### Which of the crystals of space group R3m has the wanted density

We look among 11 crystals of space group R3m for one with a density of 6.219 g/cm³, within 0.300 g/cm³. Each candidate is calculated separately with PBE in CP2K. For each candidate we already have the mean atomic mass, which is shown here.

```
candidate	mean atomic mass (u)
VWCN	65
AlGaCO	31
CaZrCu2Sn2	83
Ta4Ge3	135
NiSnAs2	82
ZrTiGe	71
HgPbTeSe	154
Si9C5	22
Ta2V2SiC3	66
Na2ZrAlBO6	25
KIO3	43
```

For crystals of space group R3m, earlier results suggest a simple rule: a higher mean atomic mass usually means a higher density. We let this rule steer the search.

Our first candidate, NiSnAs2, gives 5.696 g/cm³. With the value too low, the next choice is CaZrCu2Sn2, which has a higher mean atomic mass of 83 u and gives 6.203 g/cm³. This is the crystal that meets the target of 6.219 g/cm³, so the search is complete.